Here we search for the biaxial strain in the (001) plane that gives TiWO4 (I-4m2) a volume per atom of 10.79 Å³, with a tolerance of 0.02 Å³, by running r2SCAN calculations in the unnamed plane-wave code. Runs are available at -2.25, -1.5, -0.75 and 0 % and at no other settings.

Our starting point is −2.25 %, which gives 10.54 Å³.

It helps to recall that stretching a crystal usually gives it more volume. With the value too low, this points us toward −1.5 %, which gives 10.67 Å³.

The straight line through our last two points crosses the target near −0.81 %. Running at −0.75 %, the closest setting, gives 10.79 Å³.

That result is close enough to 10.79 Å³, and we can stop.